# Screening crystals of space group C2/m by band gap

We calculate the band gap of 9 crystals of space group C2/m one after another, with revTPSS in VASP, until one lands within 0.10 eV of 0.50 eV. These calculations use structures relaxed earlier with PBEsol.

For every candidate, the mean atomic mass is known in advance:

```
candidate,mean atomic mass (u)
GaInS3,56.1
SrCa3O4,34.0
Zn5Ni4Pt,75.7
W3MoSi8,72.7
Hg3Os4Si3,144.7
Sc2Ti2S7,37.3
Sc2Ti2O7,27.1
Sc2Ti2Se7,67.1
TiAl6W,49.2
```

Earlier results on crystals of space group C2/m guide the selection. Where the mean atomic mass is higher, the band gap is mostly smaller.

For Sc2Ti2S7, the first candidate, the calculation gives 0.74 eV. That is too high, so the next candidate has a higher mean atomic mass: GaInS3, at 56.1 u. It gives 0.55 eV. The value falls within the tolerance, which makes this the crystal the search looks for.